For ZnCoTeO (R3m), we look for the biaxial strain in the (0001) plane that brings the volume per atom to 16.298 Å³, within 0.010 Å³. Each setting is calculated with SevenNet-l3i5, using SevenNet. The available settings are -0.5, 0, +0.5 and +1 %. Runs at other values are not possible.

Run 1 is at 0 %. It gives 16.214 Å³. So far the result is too low. From physics we know that stretching a crystal usually gives it more volume. Following that, the next run is at +1 %, which gives 16.364 Å³. A linear estimate through the two latest runs points to about +0.56 %. Taking the nearest setting, +0.5 %, we obtain 16.293 Å³. That is close enough to the target 16.298 Å³, and the search ends after three runs.

Below is the full list of runs, in the same order as they were made.

```
strain (%)	volume per atom (Å³)
0	16.214
1	16.364
0.5	16.293
```